**Which of the crystals of space group P-4m2 has the wanted minimum direct gap**

Our target is a minimum direct gap of 3.332 eV, with a tolerance of 0.100 eV, somewhere among 10 crystals of space group P-4m2. We calculate the candidates one by one with r2SCAN in VASP 6.6.1. All structures were first relaxed with PBE and then used as they were. To guide the choice, here is the mean atomic mass of every candidate, known before the search.

```
candidate  mean atomic mass (u)
ZrSnO4                    45.66
YNbSe2O2                  61.96
SiSnC2                    42.70
Cd2TeS                    96.12
KLiHfN2                   50.51
TaBiO4                    75.65
Mg2SeS                    39.91
Zr3HfO8                   48.35
Cd2SeS                    83.96
ZrHf2TiO8                 52.01
```

Among crystals of space group P-4m2, a higher mean atomic mass has mostly gone with a smaller minimum direct gap in earlier results, and the search uses this to choose the next candidate.

1. For the first candidate, YNbSe2O2, the calculation gives 0.173 eV.
2. The target lies above this result, so the search continues with Mg2SeS, which has a lower mean atomic mass of 39.91 u. It yields 3.373 eV.

Since this matches 3.332 eV within the tolerance, the search ends with this crystal.